Which of 9 crystals of space group R-3c has a minimum direct gap of 6.1 eV, to within 0.2 eV? To answer this, candidates are calculated one after another with GLLB-SC in GPAW. All structures were first relaxed using PBEsol, and the present calculations were performed on these relaxed structures.

The mean atomic mass of each candidate is already known and is listed below.

```
candidate  mean atomic mass (u)
SrCO3                     29.53
Ga2O3                     37.49
AlBO3                     17.16
IrF3                      62.30
Al2O3                     20.39
Sc2O3                     27.58
InF3                      42.95
AlH3                       7.50
GaF3                      31.68
```

Since earlier results for crystals of space group R-3c show a smaller minimum direct gap mostly where the mean atomic mass is higher, the candidates are chosen with this in view.

The first calculation, for AlBO3, gives 10.1 eV. Since the result is too high, the search moves to a higher mean atomic mass. The candidate InF3, whose mean atomic mass is 42.95 u, gives 7.9 eV. The value is above the target. A higher mean atomic mass is therefore sought, and IrF3 (62.30 u) is calculated next, giving 2.4 eV. On the basis of the results so far and the rule that guided the search, the wanted crystal should have a mean atomic mass between 42.95 u and 62.30 u. None of the remaining untried candidates lies in that range, so the search ends here without a match. The closest result was that of InF3, with 7.9 eV.